## Search for the pressure that gives NiSi2 (fluorite) the wanted lattice parameter a

Using GPAW 26.7.0 with RPBE, a series of runs for NiSi2 (fluorite) was made to locate the pressure that gives a lattice parameter a of 5.445 Å to within 0.003 Å. Only the settings 0, 1.5, 3 and 4.5 GPa were accessible in the calculations.

The search begins at 0 GPa, where the result is 5.485 Å. Given that pressure usually shortens the lattice parameters, and that the value so far is too high, the next setting is 1.5 GPa. It gives 5.465 Å.

Joining the last two runs by a straight line gives an estimate of about 3.0 GPa, and the closest setting that can be used, 3 GPa, gives 5.447 Å. Since this is within the tolerance, no further runs are needed, and the search is complete after three runs.